We want to find the biaxial strain in the (001) plane at which BiSb3Te2Se4 (Pm) has a density of 6.639 g/cm³, give or take 0.010 g/cm³. To get there, we run MACE-MPA-0+D3(BJ) in MACE. We can only run it at -3, -1.5, 0, +1.5 and +3 %, so those are the settings to pick from.

First try: +1.5 %, which gives 6.598 g/cm³. So far the result is too low. The physics helps here: stretching a crystal usually lowers its density. Following that, we pick −1.5 %, which comes out at 6.753 g/cm³.

The results at −1.5 % and +1.5 % straddle the target, so we go to 0 %, between the two, and get 6.670 g/cm³. We end up between 0 % and +1.5 %, two adjacent settings whose results straddle 6.639 g/cm³. Neither is close enough. If we pick the nearer, that's 0 % at 6.670 g/cm³, and a straight line between the two results crosses the target at around +0.6 %.